## Which biaxial strain in the (001) plane gives ZrHfO4 (Pc) the wanted mean nearest-neighbour distance

For ZrHfO4 (Pc), the biaxial strain in the (001) plane that gives a mean nearest-neighbour distance of 2.061 Å, within 0.002 Å, is sought here with PBEsol in VASP. Calculations can be carried out only at the following settings: -4.5, -3, -1.5 and 0 %.

The search starts at -4.5 %, which gives 2.022 Å. At this stage the value is too low. Given that stretching a crystal usually moves its atoms apart, -3 % is the setting to try next, and it gives 2.036 Å. Next, a linear estimate through the last two runs gives about -0.3 %, so the run is made at 0 %, the nearest available. It gives 2.060 Å. That result lies within the tolerance, so the search stops here after three runs.